Which of these 8 films with (100) faces that contain oxygen has an electron affinity of 1.8 eV, give or take 0.1 eV? One candidate at a time, r2SCAN calculations in VASP 6.6.1 answer that.

From earlier calculations, the band gap of each candidate is already known:

| candidate | crystal structure | film | band gap (eV) |
|---|---|---|---|
| SrBiIO2(100) | Cmcm | 8.8 Å | 1.356 |
| Mg5ZnO6(100) | C2/m | 19.0 Å | 3.821 |
| SiO2(100) | C222_1 | 4.3 Å | 6.405 |
| SrBiClO2(100) | Cmcm | 11.4 Å | 2.064 |
| Ga2O3(100) | C2/m | 6.0 Å | 2.858 |
| CuBiSeO(100) | P4/nmm | 9.7 Å | 0.181 |
| Na2TeO3(100) | Pma2 | 5.3 Å | 3.127 |
| HfO2(100) | P4_2/nmc | 5.3 Å | 3.097 |

Among films with (100) faces that contain oxygen, a larger band gap mostly goes with a smaller electron affinity, at least in earlier results. That is a useful guide here.

A first run on CuBiSeO(100) yields 4.1 eV. Since the result is above the target, I picked HfO2(100), with a larger band gap of 3.097 eV, and got 1.8 eV. With that, the search is over, since this crystal meets the target within tolerance.